This search goes through 14 crystals that contain hafnium looking for a bulk modulus of 100 GPa within 6 GPa. The bulk modulus of each candidate comes from a separate PET-OMat-S calculation in UPET 0.3.1.

From earlier calculations, the formation energy of every candidate is already known:

| candidate | formation energy (eV/atom) |
|---|---|
| Hf5S4 (I4/m) | -1.11 |
| Hf2SiC (R-3m) | -0.76 |
| ZrHfTiN3 (Imm2) | -1.78 |
| HfMnZn (Ama2) | -0.18 |
| HfPdSi2 (Pmc2_1) | -0.48 |
| HfTi3Al2C2 (P3m1) | -0.71 |
| Zr5HfN6 (Pmmm) | -1.82 |
| Hf5NbB4 (P4/m) | -0.48 |
| Hf5WMo2N8 (Pm) | -1.20 |
| Hf3TaSiGe (Ama2) | -0.62 |
| Zr2HfCN2 (P-3m1) | -1.57 |
| Zr2HfC (P6_3/mmc) | -0.46 |
| Hf2Ag (Cmmm) | 0.10 |
| ZrHfTi2Si4 (P-1) | -0.80 |

For crystals that contain hafnium, earlier calculations suggest that as formation energy rises, bulk modulus tends to fall. The choice of the next candidate follows this trend. Our first calculation is for Hf5WMo2N8, with a result of 289 GPa. That is too high, so we move to a crystal with a higher formation energy: Hf2Ag, at 0.10 eV/atom. It gives 99 GPa. This crystal meets the target within the tolerance. The search took two runs in total.